**Biaxial strain in the (001) plane as a handle on the minimum direct gap of Ba2Bi2O5 (P2_1/c)**

We look for the biaxial strain in the (001) plane at which Ba2Bi2O5 (P2_1/c) has a minimum direct gap of 2.04 eV, within 0.01 eV, using BLYP in SIESTA 5.4.2. All calculations start from structures relaxed with r2SCAN. Only the settings -2.4, -1.2, 0, +1.2 and +2.4 % are available for runs.

At 0 %, the first result is 2.09 eV.

This is too high, and one run does not tell us which way to go. A second run at -1.2 % gives 2.13 eV.

A straight line through the two latest results hits the target at about +1.5 %. The closest setting is +1.2 %, with a result of 2.06 eV.

From the last two runs, a linear estimate places the target at about +1.9 %. At +2.4 %, the nearest available setting, we obtain 2.04 eV.

The result lies within the tolerance, and the search is done after four runs.